Here we look for a share of Ge replaced by Hf that brings the Debye temperature of SiGe5N8 (R-3m) to 378.5 K. The tolerance is 4.0 K. The runs use SevenNet-l3i5 in SevenNet. Keep the available settings in mind. They are 40, 60, 80 and 100 %, and nothing in between.

At 40 %, the first run gives 447.9 K. Since the first setting was at the end of the list and gave a value that is too high, the remaining settings all lie on one side. We take 80 %. The result is 406.8 K. That step went the right way, but not far enough. The next run is at 100 %, further on. It gives 376.4 K. That falls within the tolerance. We are done after three runs. For exactly 378.5 K, we would need about 98.6 %, by interpolation between the runs.

Below is a list of every run just described, kept in the order they were carried out.

\begin{tabular}{lr}
\hline
share replaced (\%) & elastic Debye temperature (K) \\
\hline
40 & 447.9 \\
80 & 406.8 \\
100 & 376.4 \\
\hline
\end{tabular}